To find the pressure at which W2Se3S (P-3m1) has a density of 9.860 g/cm³ within 0.010 g/cm³, runs at several settings are calculated with GFN1-xTB in tblite 0.8.0. Calculations are available only at 0, 0.5, 1 and 1.5 GPa.

Starting at 0 GPa, the result is 9.611 g/cm³. So far the value is too low. It is known that pressure raises the density, and this points to 0.5 GPa as the next setting. The calculation there gives 9.696 g/cm³. A straight line through the last two runs reaches the target at about 1.46 GPa. The nearest available setting is 1.5 GPa, which gives 9.862 g/cm³. The result is within the tolerance, and with that the search is complete after three runs.